For Ga4C3 (R-3m), the biaxial strain in the (0001) plane is varied until the minimum direct gap comes to 2.115 eV within 0.010 eV, with each run calculated by G0W0@r2SCAN in VASP. All structures come from an earlier relaxation with HSE06. The available settings are -1.6, -0.8, 0, +0.8 and +1.6 %, and runs at settings in between are not possible.

Starting at 0 %, the calculation gives 2.054 eV.

Next comes +1.6 %, because the value is too low and one run alone does not tell which way to go. This gives 1.877 eV.

Following a linear estimate from the last two results, the target lies near −0.55 %, so the next run is at −0.8 %. It gives 2.118 eV.

After three runs, −0.8 % gives 2.118 eV, which is close enough to 2.115 eV.